### Sr2ScS3F (I4mm): finding the pressure that gives a chosen lattice parameter c

For Sr2ScS3F (I4mm), the lattice parameter c depends on the pressure. Runs with SevenNet-0 in SevenNet 0.13.0 are used to find where it equals 13.771 Å, within 0.010 Å. Runs are possible at 0, 1.5, 3 and 4.5 GPa and at no other setting.

At 3 GPa, the calculation yields 13.603 Å. The value so far is too low. It is known that pressure usually shortens the lattice parameters. The next setting is therefore 1.5 GPa, on the side this points to. It gives 13.684 Å.

A linear estimate from the last two runs puts the target near -0.1 GPa. We run at 0 GPa, the closest available setting, and obtain 13.770 Å. The tolerance is satisfied. The search therefore ends.